The question here is which of 13 crystals that contain silicon has a band gap of 3.925 eV, within 0.200 eV. The band gap is calculated one candidate at a time with PBE in Quantum ESPRESSO. The crystal structures used here had been relaxed beforehand with a different method, r2SCAN. The mean atomic mass of each candidate is already known and is listed in the table below.

```json
[
  {"candidate": "CrSi2", "structure": "P6_222", "mean atomic mass (u)": 36.1},
  {"candidate": "ZrSiGe2O8", "structure": "Cmmm", "mean atomic mass (u)": 32.7},
  {"candidate": "Cs2SiF6", "structure": "Fm-3m", "mean atomic mass (u)": 45.3},
  {"candidate": "W3Si4Ge2", "structure": "Fmm2", "mean atomic mass (u)": 89.9},
  {"candidate": "Zr3SiO8", "structure": "P-43m", "mean atomic mass (u)": 35.8},
  {"candidate": "CsRbSiI5Br", "structure": "Imm2", "mean atomic mass (u)": 106.8},
  {"candidate": "SiGe5", "structure": "P3m1", "mean atomic mass (u)": 65.2},
  {"candidate": "TiWSi4", "structure": "Amm2", "mean atomic mass (u)": 57.3},
  {"candidate": "SiGe3Sn6", "structure": "Pm", "mean atomic mass (u)": 95.8},
  {"candidate": "SiGeN2O", "structure": "Cc", "mean atomic mass (u)": 28.9},
  {"candidate": "Si7GeSn12", "structure": "Pm", "mean atomic mass (u)": 84.7},
  {"candidate": "SiO2", "structure": "P3_221", "mean atomic mass (u)": 20.0},
  {"candidate": "SiGe", "structure": "zinc blende", "mean atomic mass (u)": 50.4}
]
```

For crystals that contain silicon, previous calculations suggest that a higher mean atomic mass usually goes together with a smaller value of the band gap. The search made use of this trend.

1. The first calculation is for TiWSi4 and gives 0.000 eV.
2. Since the result is below the target, a crystal with a lower mean atomic mass is chosen next. This is SiO2, whose mean atomic mass is 20.0 u, and it gives 5.967 eV.
3. The last two results give a straight line. The target lies at a mean atomic mass of about 32.8 u. Of the candidates left, ZrSiGe2O8 is closest (32.7 u). It gives 2.268 eV.
4. A straight line through the two latest results points to a mean atomic mass near 27.0 u. The remaining candidate closest to this is SiGeN2O (28.9 u). The calculation yields 3.959 eV.

The result is within the tolerance, which means this crystal is the answer, found after four runs.